The question is at which share of Zn replaced by Cd the volume per atom of ZnSe (P6_222) reaches 25.698 Å³, within 0.300 Å³. Calculations with PET-OMat-S in UPET 0.3.1 answer it. Calculations are available only at 0, 33.3, 66.7, 83.3 and 100 %.

The initial run at 33.3 % yields 22.932 Å³.
Since the value is too low and one run leaves the direction open, the next run is at 66.7 %, giving 24.659 Å³.
Drawn through the last two runs, a straight line meets the target at about 87 %. The next run is at 83.3 %, the nearest setting, and gives 25.580 Å³.
This is close enough to the target, and three runs suffice.